At what biaxial strain in the (001) plane does ZrO2 (I4_1/amd) reach a band gap of 3.529 eV, within 0.030 eV? Calculations with PBEsol in VASP can answer that, as follows. Runs can be set up at -1.5, 0, +1.5 and +3 %, but not at any setting other than these.

Starting at +1.5 %, the calculation gives 3.707 eV.
The value is above the target. With only one point the direction is unknown, so I tried +3 % next, which gives 3.526 eV.
This result is close enough to 3.529 eV, and the search ends after two runs.
Exactly 3.529 eV would lie at about +2.98 %, judging by interpolation between the runs.